Biaxial strain in the (0001) plane required for a target strain normal to the plane in LaAgSO (P3m1)

This search looks for the biaxial strain in the (0001) plane that gives LaAgSO (P3m1) a strain normal to the plane of -0.27 %, with a tolerance of 0.05 %. All runs use PBE in VASP. Runs are available only at -1.6, -0.8, +0.8 and +1.6 %.

The first run, at -0.8 %, gives 0.25 %. It is known that a crystal that is stretched in a plane usually gets thinner across it. The value so far being too high, +1.6 % was chosen next and gave -0.52 %.

A linear estimate points to roughly +0.82 %, so the next run is at the nearest setting, +0.8 %. It gives -0.26 %. This meets the target of -0.27 % within the tolerance, and the search stops after three runs.

The following table gives every run described above, in order of execution.

```
strain (%),normal strain (%)
-0.8,0.25
1.6,-0.52
0.8,-0.26
```